Which biaxial strain in the (0001) plane brings the volume per atom of ScGaN2 (R-3m) to 10.209 Å³, within 0.020 Å³? Calculations with PET-MAD-S 1.6 in UPET can answer this. Calculations can only be run at the following settings: -1, -0.5, 0, +0.5 and +1 %.

At 0 %, the calculation gives 10.336 Å³.

Because stretching a crystal usually gives it more volume, and the current value is too high, the appropriate next step is −1 %. The run there gives 10.179 Å³.

The results at −1 % and 0 % are on either side of the target. A run at −0.5 %, in between, gave 10.258 Å³.

Between −1 % and −0.5 %, two adjacent settings, the result passes the target of 10.209 Å³, but neither lies within the tolerance. The search therefore concludes without a match. The nearest result is that of −1 %, at 10.179 Å³, and a straight line between the two results suggests the target would be reached at approximately −0.81 %.